The aim was to find the biaxial strain in the (001) plane for which Si5Ge3 (Pmm2) has a volume per atom of 21.75 Å³, to a tolerance of 0.05 Å³. Calculations were carried out with r2SCAN in VASP 6.6.1. Runs are available at 0, +1, +2 and +3 % and at no other settings.

An initial calculation at +3 % returned 21.86 Å³.
The value obtained so far was too high. Since stretching a crystal usually gives it more volume, the next run used +1 %, which gave 21.34 Å³.
The results at +1 % and +3 % bracket the target. A run at the intermediate setting +2 % yielded 21.60 Å³.
Although the target of 21.75 Å³ is bracketed by the results for +2 % and +3 %, two neighbouring settings, neither lies within the tolerance, so the search stops without a match. The closest result is 21.86 Å³, obtained with +3 %. Interpolating linearly, the target would be reached at roughly +2.6 %.